For Nb (bcc), the lattice parameter a is to be brought to 3.244 Å, within 0.003 Å, by choice of share of Nb replaced by Mn. Each run is a calculation with LDA in Quantum ESPRESSO. Only the following settings are available for calculation: 0, 3.12, 6.25 and 12.5 %.

Starting at 3.12 % gives 3.232 Å. The value is too low, and the direction is not yet known. A second run at 12.5 % gives 3.188 Å. Fitting a straight line to the last two runs gives roughly 0.6 %. The closest setting is 0 %, where the value is 3.246 Å. The tolerance is met, so no further run is needed.